**Finding the biaxial strain in the (0001) plane that gives Al2GaInO6 (R3) the electronic permittivity we want**

Our task is to find the biaxial strain in the (0001) plane at which Al2GaInO6 (R3) has an electronic permittivity of 4.07, within 0.01. We shall do this by running PBE calculations in VASP. You cannot pick any setting you like, though. A run can be carried out at 0, +1, +2 and +3 % only.

We begin at 0 %, which gives 4.02. Because the first run was already at an extreme setting and came out too low, only settings in the other direction remain. We therefore move to +2 %, which gives 4.14.

A linear estimate from the last two runs points to about +0.8 %. The nearest setting we can use is +1 %, and it gives 4.07. This lies within the tolerance, so the search is finished after three runs.